The task is to find a minimum direct gap of 1.3 eV, within 0.1 eV, among 9 crystals that contain bismuth. Candidates are calculated one at a time using r2SCAN+D3(BJ) in GPAW.

The table below lists the mean atomic mass of each candidate, which is already known:

```
candidate          mean atomic mass (u)
In5BiTe9 (Cm)                     128.8
Bi2S3 (Pnnm)                      102.8
AgBiCl2O (Cmcm)                    80.7
Bi2S2ICl (Pmn2_1)                 107.4
LiBiSCl2 (Cmcm)                    63.8
CuBiSeCl2 (Cmcm)                   84.5
BiSb3Te5Se (Cm)                   129.1
Bi2Sb4Te9 (P-3m1)                 136.9
BiSbTeSe2 (R3m)                   123.3
```

Earlier results for crystals that contain bismuth show that those with a higher mean atomic mass mostly have a smaller minimum direct gap. This guides the choice of candidates. Starting with Bi2S3, we obtain 0.8 eV. Too low. The next choice is AgBiCl2O, whose mean atomic mass of 80.7 u is lower, and its result is 1.6 eV. A linear estimate from the last two results gives a mean atomic mass of about 89.0 u. The closest remaining candidate is CuBiSeCl2, at 84.5 u, which yields 0.9 eV. Status: no match found. The rule guiding the search, together with the results so far, puts the required mean atomic mass between 80.7 u and 84.5 u. None of the candidates not yet computed lies there. Closest result: AgBiCl2O, with 1.6 eV.